Which of 13 crystals of space group Pm has an effective electron mass of 0.316 mₑ, within 0.020 mₑ? The effective electron mass is calculated for one candidate at a time, with LDA in GPAW 26.7.0. The crystal structures were relaxed beforehand with another method, PBE+D3(BJ). We start from known values of the band gap. Earlier calculations give them for all candidates, as listed below.

| candidate | band gap (eV) |
|---|---|
| Bi4Sb4Te6SeS5 | 0.345 |
| ScBiSb2Te6 | 0.518 |
| Bi4Se3SCl4 | 1.537 |
| ZrHfP2Cl2 | 1.641 |
| Sb8Se3S9 | 0.914 |
| Sb8TeSe4S7 | 0.698 |
| PtSnSeS3 | 0.374 |
| Bi4SeS3Cl4 | 1.547 |
| Sb8Te5S7 | 0.364 |
| Mo4TeSeS6 | 0.433 |
| Ga3InSe4 | 0.342 |
| SbAsSeSI2 | 1.111 |
| Sb4Te3Se3 | 0.502 |

Among crystals of space group Pm, a larger band gap mostly goes with a larger effective electron mass. This follows from earlier results and guides the search.

Sb4Te3Se3 is the first candidate. It gives 0.238 mₑ. This is too low, so the next candidate has a larger band gap: Sb8TeSe4S7, with 0.698 eV. It gives 0.308 mₑ. This matches the target of 0.316 mₑ. The search stops with this crystal.